Which of the 11 strontium-doped crystals has a substitution energy within 0.050 eV of 0.547 eV? I calculated the candidates in turn with PBEsol, using GPAW. Earlier calculations provide the change in volume per atom for every candidate, as shown in the following table.

```
candidate   crystal structure                                                               defect  change in volume (%)
BaB6                    Pm-3m                                           Sr-doped, cell of 28 atoms                 −1.22
K3LiGe4                  Pnma                                           Sr-doped, cell of 32 atoms                 −1.12
InAs              zinc blende                                           Sr-doped, cell of 32 atoms                  2.46
NaI                    I4/mmm  Sr-doped, −1.2% biaxial strain in the (001) plane, cell of 32 atoms                  2.48
BaTiO3                   Amm2                                           Sr-doped, cell of 30 atoms                 −1.30
LaCeFe2Si2               P4mm                                           Sr-doped, cell of 24 atoms                  0.80
KMgP                   P4/nmm                                           Sr-doped, cell of 24 atoms                 −0.28
CsRb3                   Fm-3m                                           Sr-doped, cell of 32 atoms                 −2.25
Ba3Sc2S6               I4/mmm                                           Sr-doped, cell of 33 atoms                 −0.66
La2CuSi3                P-6m2                                           Sr-doped, cell of 24 atoms                  0.70
BaMn2As2               I4/mmm                                           Sr-doped, cell of 25 atoms                 −1.22
```

For strontium-doped crystals, previous results indicate that the change in volume per atom and the substitution energy tend to rise together: where the change in volume per atom is larger, the substitution energy is mostly higher as well. This informs the order of candidates. Starting with Sr-doped NaI, the result is 0.863 eV. The value is too high. Moving to a smaller change in volume per atom, the next candidate was Sr-doped LaCeFe2Si2, with 0.80 %, and it gave 1.058 eV. The result for Sr-doped LaCeFe2Si2 moved away from the target, against the rule of thumb, so the change in volume per atom is evidently not all that counts. Since the result is above the target, I chose a crystal with a smaller change in volume per atom, namely Sr-doped K3LiGe4 (−1.12 %), which gave 0.116 eV. A linear estimate from the last two points places the target near a change in volume per atom of −0.24 %. The closest remaining candidate is Sr-doped KMgP, at −0.28 %, which yielded 0.500 eV. This crystal is accordingly the one that was being looked for, and no further candidates need to be examined.